Goal of this search: a mean nearest-neighbour distance of 1.8568 Å for Mg2SiGeN4 (P2_1), with a tolerance of 0.0008 Å. The setting varied is biaxial strain in the (010) plane. Calculations use PBEsol in VASP 6.6.1. We may pick from -1, -0.5, 0, +0.5 and +1 %. No other setting can be run.

At 0 %, the first run gives 1.8529 Å.
We know that stretching a crystal usually moves its atoms apart. The current value is too low. This points to +1 % as the next setting. The result is 1.8607 Å.
A straight line through the last two runs reaches the target near +0.50 %. The closest available setting is +0.5 %. It gives 1.8568 Å.
It meets the tolerance. In total the search took three runs.